Target: a volume per atom of 23.535 Å³ for GaAlAs2 (P3m1), within 0.080 Å³. Variable: biaxial strain in the (0001) plane. Method: PBEsol in GPAW. The settings at which a run can be performed are 0, +1.5, +3 and +4.5 %, and no intermediate values are available.

Starting point: 0 %, with a result of 22.988 Å³.

So far the result is too low. It is known that stretching a crystal usually gives it more volume. The next setting is therefore +1.5 %, and it yields 23.529 Å³.

This is within the tolerance of the target, and the search stops after two runs.